The search is for one of 10 crystals that contain zinc with an effective electron mass of 0.535 mₑ, give or take 0.010 mₑ. Each candidate is calculated in turn with r2SCAN in VASP 6.6.1. Earlier calculations already give the band gap of each candidate, as listed below.

| candidate | structure | band gap (eV) |
|---|---|---|
| ZnGeP2 | I-42d | 1.443 |
| Mg2Zn2CdO5 | Imm2 | 1.648 |
| Mg2Zn5CdO8 | P1 | 1.539 |
| MgZnCd2O4 | Cmc2_1 | 1.012 |
| Ta2Zn4O9 | P-3c1 | 3.515 |
| ZnGa4CdSe8 | C2 | 1.927 |
| Zn3HgSe4 | Cm | 0.969 |
| Ba2ZnB2O6 | R-3m | 4.472 |
| ZnCdPb10Te12 | C2/m | 0.457 |
| Na2ZnSnSe3S | Cm | 0.771 |

For crystals that contain zinc, earlier results show that band gap and effective electron mass tend to rise together: a larger band gap mostly means a larger effective electron mass. We use this to pick the next candidate.

Our first calculation, for ZnCdPb10Te12, gives 0.228 mₑ. That is too low, so the next pick has a larger band gap: Ta2Zn4O9, at 3.515 eV. It gives 0.532 mₑ. This crystal fits the target of 0.535 mₑ, and the search ends here.